# Matching a set maximum zone-centre phonon frequency without LO shift within crystals of three elements

We look among 10 crystals of three elements for one whose maximum zone-centre phonon frequency without LO shift is 407.1 cm⁻¹, to within 20.0 cm⁻¹. Each candidate is calculated separately with PET-OMAD-S in UPET.

Known volumes per atom of the candidates, from earlier calculations:

| candidate | structure | volume per atom (Å³) |
|---|---|---|
| LiZrPt2 | Heusler | 15.9 |
| Ga7BN8 | Pm | 10.5 |
| TiTaRe2 | Pmmm | 15.3 |
| ZnCuH2 | P4/mmm | 8.1 |
| InAg6Au | P4/mmm | 17.2 |
| TaAl2Cu | I4/mmm | 15.1 |
| CsBiO3 | cubic perovskite | 16.1 |
| Si7SnC8 | Pm | 11.0 |
| TiAlCu | P3m1 | 14.3 |
| W2MoSi6 | Fmmm | 13.3 |

In earlier results for crystals of three elements, volume per atom and maximum zone-centre phonon frequency without LO shift mostly move in opposite directions: a larger volume per atom, a lower maximum zone-centre phonon frequency without LO shift. That tells us where to look.

We start with TiAlCu, which gives 290.7 cm⁻¹.

Since that is too low, we pick a crystal with a smaller volume per atom, namely W2MoSi6 at 13.3 Å³. It gives 421.6 cm⁻¹.

W2MoSi6: 421.6 cm⁻¹, on target. In total, two runs.